**Setting the lattice parameter a of GaAlP2 (P3m1) through the choice of pressure**

Calculations with PBE in VASP 6.6.1 determine at which pressure the lattice parameter a of GaAlP2 (P3m1) reaches 3.877 Å within 0.002 Å. Runs exist for 0, 0.5, 1, 1.5 and 2 GPa and for no other setting.

Starting at 0 GPa, the result is 3.884 Å. Because pressure usually shortens the lattice parameters, a value that is too high calls for 1 GPa. This gives 3.868 Å. A straight line through the last two runs reaches the target at about 0.44 GPa. The nearest available setting, 0.5 GPa, gives 3.876 Å. The target of 3.877 Å is thus met within tolerance, after three runs.

The runs described above are summarized in the following table, in order of execution.

```
pressure (GPa),a (Å)
0,3.884
1,3.868
0.5,3.876
```